## Which of the crystals of two elements reaches a wanted mean nearest-neighbour distance

Using r2SCAN in VASP, I calculate the mean nearest-neighbour distance of 15 crystals of two elements one at a time until one gives 1.82 Å within 0.04 Å.

The mean atomic mass of each candidate is already known and is listed below.

| candidate | mean atomic mass (u) |
|---|---|
| CaO2 (fluorite) | 24.0 |
| TiGa3 (I4/mmm) | 64.3 |
| ScRe2 (P6_3/mmc) | 139.1 |
| MnS2 (Pa-3) | 39.7 |
| WS3 (Cmcm) | 70.0 |
| La3Pb (Cu3Au type) | 156.0 |
| W2Ge3 (I4/mmm) | 117.1 |
| Cu3Pb (Pmmn) | 99.5 |
| Li3Hg (Fm-3m) | 55.4 |
| TaSi (P6_3/mmc) | 104.5 |
| Ge5Pb3 (Pm) | 123.1 |
| Ga4C (P-43m) | 58.2 |
| Ta2W3 (Fmmm) | 182.7 |
| ZrTe (WC type) | 109.4 |
| TiO2 (P6_422) | 26.6 |

Earlier results for crystals of two elements show that those with a higher mean atomic mass mostly have a larger mean nearest-neighbour distance. I used this to choose among the candidates. ScRe2 comes first, and its mean nearest-neighbour distance is 2.73 Å. Since the value is above the target, I choose TiO2, whose mean atomic mass is lower at 26.6 u. Its result is 1.81 Å. This crystal meets the target of 1.82 Å, which ends the search.